The goal is to find, among 16 crystals that contain silver, a crystal with a formation energy of -1.692 eV/atom. A deviation of 0.080 eV/atom is accepted. The formation energy of each candidate is computed separately with PBEsol in VASP. Each candidate's mean atomic mass is already known. The table below shows these values.

| candidate | structure | mean atomic mass (u) |
|---|---|---|
| Ag2HgSiTe4 | I-42m | 119.35 |
| La2AgSi3Ge3 | Amm2 | 76.43 |
| AgBi | NiAs type | 158.43 |
| Rb3AgBr4 | Pm-3m | 85.49 |
| InNiAg | P3m1 | 93.79 |
| Co3CuAg2Ir6 | Pm | 134.12 |
| Nb8Ag2O21 | C2/m | 41.77 |
| Mn2AgTe4 | spinel | 104.02 |
| LiAgTe | Pnma | 80.80 |
| AgPb | P4/nmm | 157.53 |
| CuAgI2 | P-4m2 | 106.30 |
| Zn2AlAgO4 | I-42m | 41.20 |
| AgAu2PdSn16 | P2 | 125.38 |
| NaTiAgO3 | C2/c | 37.79 |
| Li4InAgGe2 | R-3m | 49.46 |
| NaAgBr2 | P4/mmm | 72.67 |

Within crystals that contain silver, the mean atomic masses and formation energies from earlier results mostly rise together. A higher mean atomic mass thus points to a higher formation energy. This guides which candidate is tried next. The search begins with Mn2AgTe4, which gives a formation energy of -0.112 eV/atom. The result exceeds the target. So we choose NaTiAgO3, whose mean atomic mass is lower at 37.79 u. Its result is -1.935 eV/atom. The target is estimated at a mean atomic mass of about 46.62 u by a straight line through the last two points, and Li4InAgGe2, with 49.46 u, is the closest remaining choice. It gives -0.264 eV/atom. A straight line through the last two results puts the target at a mean atomic mass of about 39.49 u. Of the crystals left, Zn2AlAgO4 comes nearest with 41.20 u, and it gives -1.664 eV/atom. The tolerance is met by this crystal. The search took four runs in total.